### Adjusting the biaxial strain in the (100) plane to reach a target volume per atom in Ti2NbAl5Co4 (Pm)

At which biaxial strain in the (100) plane does the volume per atom of Ti2NbAl5Co4 (Pm) come to 13.610 Å³, within 0.010 Å³? This is found out here by a series of calculations with MACE-MPA-0, carried out in MACE 0.3.16. For this question, the settings at which runs can be carried out are -2.25, -1.5, -0.75 and 0 %, and no others.

To begin with, a calculation is made at 0 %. It gives 13.716 Å³.

The result obtained so far is too high. This can be corrected by using the fact that stretching a crystal usually gives it more volume. On that basis −0.75 % is chosen, giving 13.614 Å³.

This is within the tolerance, so the search is complete.